**A screen of films with (110) faces by electron affinity**

The question addressed here is which of 13 films with (110) faces reaches an electron affinity of 1.41 eV, allowing a deviation of 0.10 eV. Candidates were calculated singly with r2SCAN+D3(BJ) in GPAW 26.7.0. The geometries were taken from an earlier relaxation performed with PBEsol.

For each candidate, the band gap has already been calculated. These values are collected below.

```
candidate      crystal structure                     film  band gap (eV)
BaO(110)               rock salt                   11.7 Å           2.01
GaP(110)                       –   10 Å, P at the surface           1.22
GaSb(110)            zinc blende                   13.0 Å           0.67
InN(110)             zinc blende                    7.1 Å           0.82
Cd2TeSe(110)                   –   9 Å, Te at the surface           1.63
Na2BrCl(110)              P4/mmm                   14.4 Å           5.47
InAlN2(110)                I-42d                   10.0 Å           1.39
NaCl(110)              rock salt                    5.9 Å           4.88
SiC(110)             zinc blende          4.6 Å, H-capped           3.11
GaCuSe2(110)               I-42d                    7.9 Å           1.45
Li3Ag2I5(110)                  –  10 Å, Ag at the surface           2.27
ZnSe(110)            zinc blende                   15.9 Å           2.22
GaAgTe2(110)               I-42d                    6.7 Å           1.05
```

In earlier results for films with (110) faces, crystals with a larger band gap have mostly shown a smaller electron affinity. This observation is used to choose among the candidates.

Starting with SiC(110), the result is 2.35 eV. The value lies above the target. NaCl(110), whose band gap is larger at 4.88 eV, is therefore calculated next and gives 1.49 eV. The result falls within the tolerance, so this crystal is the one that was looked for, and the search ends after two runs.